## Target band gap among crystals that contain caesium

Which of 8 crystals that contain caesium has a band gap of 1.215 eV, within 0.020 eV? The band gap is calculated with PBEsol+D3 in GPAW 26.7.0, one candidate at a time. Structural relaxation preceded these calculations and was carried out with PBEsol. The table below gives the known mean atomic mass of each candidate.

| candidate | structure | mean atomic mass (u) |
|---|---|---|
| CsPbI2Br | P4/mmm | 134.76 |
| Cs2Pb2Br3Cl3 | P-4m2 | 102.63 |
| CsKAgBiBr6 | F-43m | 96.83 |
| Cs2PbO3 | Cmc2_1 | 86.84 |
| CsKAgBiI2Br4 | I-4m2 | 106.23 |
| Cs2Pb2Br3Cl3 | Pmmm | 102.63 |
| Cs2InAgF6 | Fm-3m | 60.25 |
| CsPbIBrCl | Pmmm | 116.47 |

Among crystals that contain caesium, those with a higher mean atomic mass have mostly had a smaller band gap in earlier results, and the search uses this as a guide.

First, CsPbI2Br is calculated. Its band gap is 1.140 eV.

The result is too low. The next candidate, CsPbIBrCl, has a lower mean atomic mass (116.47 u) and gives 1.216 eV.

The search ends here, since this crystal meets the target within the tolerance.